Among 13 crystals of four elements, we searched for one with an effective electron mass of 0.28 mₑ to within 0.05 mₑ. Each candidate was calculated in turn with r2SCAN as implemented in VASP. Previous calculations give the band gap of all candidates. They are summarised in the table that follows.

```
candidate    structure  band gap (eV)
Ba3AlPO7        P6_3mc          3.809
Ga3InHg2Se8         C2          1.246
Mg3Be3Cd2S8       Cmm2          3.447
Al2GaInSe6          Cm          1.805
Al3GaInAs5          Pm          1.254
AlInPO5             P1          3.535
V2AlGaO8           P-1          2.190
Rb2KTaO8         I-42m          3.795
MgZn5Cd2O8          Pm          0.910
Mg5Hg2Te6Se       Imm2          1.616
ZnCu2GeS4         Aem2          0.745
LuY2ScO6         I-42m          2.270
Ga2Cd3SnO8          Cm          0.609
```

The search is guided by a trend seen in earlier results for crystals of four elements. In these, a larger band gap is mostly accompanied by a larger effective electron mass.

Ga3InHg2Se8 was calculated first and gave an effective electron mass of 0.14 mₑ. Since the value was below the target, we chose a crystal with a larger band gap. The choice was Mg5Hg2Te6Se, at 1.616 eV, which gave 0.17 mₑ. The value was too low. The next candidate, Al2GaInSe6, has a larger band gap of 1.805 eV, and it gave 0.28 mₑ. It is therefore the crystal that was looked for. The search required three runs.